Finding the biaxial strain in the (001) plane that gives Ni3Cu2AgSn2 (Pmm2) a chosen mean nearest-neighbour distance

Our goal: tune the biaxial strain in the (001) plane until the mean nearest-neighbour distance of Ni3Cu2AgSn2 (Pmm2) comes to 2.6239 Å, to within 0.0010 Å. Each run is a PBE calculation done in VASP 6.6.1. The list of possible settings is short: 0, +1.2, +2.4 and +3.6 %. Nothing outside that list can be run.

First we try 0 %. The result is 2.6488 Å. Since the first run sat at one end of the range and its value was already too high, there is only one direction left to go. So we move to +1.2 %, which gives 2.6480 Å. Closer, but not there yet. Going further, to +2.4 %, gives 2.6352 Å. Putting a straight line through the last two results puts the target at roughly +3.5 %. The closest setting is +3.6 %, and there we get 2.6243 Å. That falls within the tolerance, so we are done.

Here are all the runs described above, in the order they were made.

| strain (%) | mean nearest-neighbour distance (Å) |
|---|---|
| 0 | 2.6488 |
| 1.2 | 2.6480 |
| 2.4 | 2.6352 |
| 3.6 | 2.6243 |